The question is which pressure brings the density of ScInGe2Te5 (P3m1) to 5.6 g/cm³, within 0.1 g/cm³. Calculations with optB88-vdW in CP2K 2026.2 answer it. The set of possible settings is limited to 0, 1, 2 and 4 GPa.

The first run, at 2 GPa, gives 6.0 g/cm³.

So far the result is too high. Since pressure raises the density, the next setting is 0 GPa. It gave 5.6 g/cm³.

This is close enough to 5.6 g/cm³. The search is complete.